Films that contain hafnium: a search on ionisation energy

Question: which of 9 films that contain hafnium has an ionisation energy of 7.1 eV, within 0.2 eV? We calculate the ionisation energy one candidate at a time, using PBE0@PBE in GPAW 26.7.0. Before these calculations, all structures had been relaxed with r2SCAN. We already have band gaps for all candidates from earlier calculations. They are listed below.

```
candidate,crystal structure,film,band gap (eV)
HfSnO4(001),P2_1/c,5.3 Å,5.0
HfSiO4(110),I4_1/amd,7.0 Å,6.9
HfO2(001),rutile,8.0 Å,5.5
HfSnS4(110),Imma,10.4 Å,2.7
HfMoN2O2(001),C2/m,13.0 Å,3.2
HfNbNO3(100),P2_1,5.0 Å,4.5
Sr2HfSnO6(100),I4/m,5.7 Å,5.3
HfSiC2(11-20),R3m,9.9 Å,2.2
Hf2N2O(001),C2/c,4.8 Å,2.2
```

Among films that contain hafnium, a larger band gap mostly goes with a higher ionisation energy. This comes from earlier results. It helps us pick the next candidate. Candidate 1 is Hf2N2O(001). It gives 3.7 eV. This is too low. So we pick a crystal with a larger band gap: Sr2HfSnO6(100), at 5.3 eV. It gives 7.0 eV. This crystal meets the target of 7.1 eV within the tolerance. We stop here, after two runs.